## Screening films that contain sodium for a target ionisation energy

This example shows how to search 15 films that contain sodium for an ionisation energy of 4.61 eV, to within 0.20 eV, by calculating the ionisation energy of one candidate at a time with PBEsol in VASP.

Earlier calculations provide the following values of the band gap for the candidates.

```
candidate	crystal structure	film	band gap (eV)
CsNa3O2(100)	C2/m	13.4 Å	1.3
NaBF4(100)	Cmcm	3.4 Å	7.6
Na2O(111)	–	13 Å, Na at the surface	1.7
NaAgCl2(110)	P4/mmm	8.3 Å	1.4
NaTaO3(11-20)	R3c	11.0 Å	3.0
NaInTe2(101)	I4/mcm	10.8 Å	0.9
NaVO3(001)	C2/c	11.1 Å	2.9
Na2S(001)	Pnma	4.2 Å	1.6
NaLiAsPN4(100)	I-4	4.9 Å	2.4
NaC(110)	I4_1/acd	11.8 Å	3.1
Na2Li2TeSe(11-20)	R3m	7.1 Å	2.2
NaSbO2(110)	C2/c	9.2 Å	1.7
KNa2SbS4(001)	I-42m	7.8 Å	2.4
Na2PdC2(11-20)	P-3m1	8.9 Å	0.6
Na3Sb(0001)	P6_3/mmc	4.7 Å	0.6
```

For films that contain sodium, earlier results suggest that the ionisation energy is mostly higher where the band gap is larger. This is our guide in choosing the next candidate.

We begin with Na2S(001), which gives an ionisation energy of 3.05 eV. That falls short of the target, so we choose a candidate with a larger band gap, namely NaC(110) at 3.1 eV. The calculation gives 4.93 eV. If we draw a straight line through the last two results, the target falls at a band gap of roughly 2.8 eV. The closest remaining candidate is NaVO3(001) (2.9 eV), which gives 6.85 eV. Against the rule of thumb, NaVO3(001) takes us further from the target. This shows that band gap is not the only thing that matters, but we continue. Since the value is too high, we look for a smaller band gap. Na2O(111) has 1.7 eV, and its result is 3.10 eV. Using a linear estimate from the last two results, the target should lie at a band gap of about 2.2 eV. The nearest candidate left is Na2Li2TeSe(11-20), at 2.2 eV, which gives 4.63 eV. This is close enough, so this crystal is our answer after five runs.